### Which of the crystals of space group R3m has the wanted minimum direct gap

There are 13 crystals of space group R3m to choose from. We want one whose minimum direct gap is 1.47 eV, to within 0.05 eV. The minimum direct gap is calculated for each candidate in turn, with GPAW 26.7.0 at the r2SCAN level. The crystal structures were relaxed beforehand with PBE+D3(BJ).

The mean atomic mass is already known for every candidate. It is listed below.

```
candidate  mean atomic mass (u)
Al2PBr                     41.2
MoSeS                      69.0
AgAsNF                     53.9
WO2                        71.9
MoSe2                      84.6
NaAsNF                     32.7
LiAsNF                     28.7
Al2TeSe                    65.1
WSe2                      113.9
BiSbTe3                   142.7
WTeSe                     130.1
ZrSeS                      67.4
In2PBr                     85.1
```

Earlier results for crystals of space group R3m show a trend. Those with a higher mean atomic mass mostly have a smaller minimum direct gap. We use this to guide the choice.

First up is MoSeS, with a minimum direct gap of 1.76 eV.

Since the value is too high, we look for a higher mean atomic mass. In2PBr has 85.1 u. It gives 1.44 eV.

This crystal matches the target within the tolerance. The search is done.